In this section I look for the pressure that brings the width of the top valence band of AlAs (wurtzite) to 2.58 eV, within 0.03 eV, with calculations done in the unnamed plane-wave code at the PBEsol level. Only the settings -2, -1, 0, 1.8, 4.2, 9, 18, 45 and 60 GPa were available for the runs.

At 0 GPa, the first calculation gives 2.53 eV.

Because the value is too low and the direction is not yet known, the next run was made at 18 GPa, and it gives 3.13 eV.

A linear estimate from the last two runs puts the target near 1.5 GPa, so I chose the nearest available setting, 1.8 GPa, where the result is 2.60 eV.

That is within the tolerance, so this run concluded the search.